**Finding the pressure that gives AlBN2 (P-6m2) the wanted lattice parameter c**

This entry tracks the search for the pressure that brings the lattice parameter c of AlBN2 (P-6m2) to 6.4187 Å, within 0.0500 Å, using r2SCAN+D3(BJ) calculations in GPAW 26.7.0. Keep in mind that results exist only at 0, 1, 2 and 4 GPa.

A first calculation at 2 GPa comes out at 6.5461 Å. So far the result is too high. We know that pressure usually shortens the lattice parameters, so the search moves to 4 GPa. That run gives 6.3069 Å. The search ends without a match. The target of 6.4187 Å falls between the results for 2 GPa and 4 GPa, two neighbouring settings, and neither comes close enough. The nearest is 4 GPa at 6.3069 Å, and a linear estimate puts the target at about 3.1 GPa.